Finding the biaxial strain in its plane that gives BiSbSe3 (single layer) the wanted minimum direct gap

Question: at which biaxial strain in its plane does BiSbSe3 (single layer) reach a minimum direct gap of 1.105 eV, to within 0.007 eV? The answer comes from PBE calculations run in GPAW 26.7.0. We only have calculations at -1.2, 0, +1.2 and +2.4 %, so those are the settings to choose from.

The first run, at 0 %, gives 1.066 eV. That is too low, and one run doesn't show which way to go, so a second run follows at +2.4 %. It gives 0.975 eV. A straight line through the last two runs reaches the target at about -1.0 %. The nearest available setting is -1.2 %, which gives 1.108 eV. That counts as a match for the target, and the search ends here after three runs.